Finding, among crystals that contain selenium, a crystal that meets a required minimum direct gap

The question here is which of 8 crystals that contain selenium has a minimum direct gap of 0.72 eV, within 0.03 eV. The minimum direct gap is calculated with PBEsol+D3 in GPAW, for one candidate at a time. It should be said that the structures were not relaxed in these calculations but had been relaxed beforehand with PBE+D3(BJ). Each candidate's mean atomic mass is known beforehand, as the following table shows.

```
candidate         mean atomic mass (u)
GaSe (P-6m2)                        74
In8Se5S3 (P3m1)                     88
GaIn3Se4 (Cm)                       91
Bi2Se2O (P4/nmm)                   118
InBiSe3 (P2_1/m)                   112
SnSeS (P2/m)                        77
Al4Te2SeS (P3m1)                    59
Ga8Se5S3 (P3m1)                     66
```

Earlier results for crystals that contain selenium show that those with a higher mean atomic mass mostly have a smaller minimum direct gap. This guides the choice among the candidates. We begin with In8Se5S3, for which the calculation gives 0.27 eV. Since the result falls short of the target, we turn to a lower mean atomic mass and take Al4Te2SeS, with 59 u, which gives 1.22 eV. The last two results, read as a straight line, place the target at a mean atomic mass of about 74 u. This points to GaSe, the nearest of the remaining candidates at 74 u, which gives 0.70 eV. That agrees with 0.72 eV within the tolerance, so this crystal is the one we were looking for.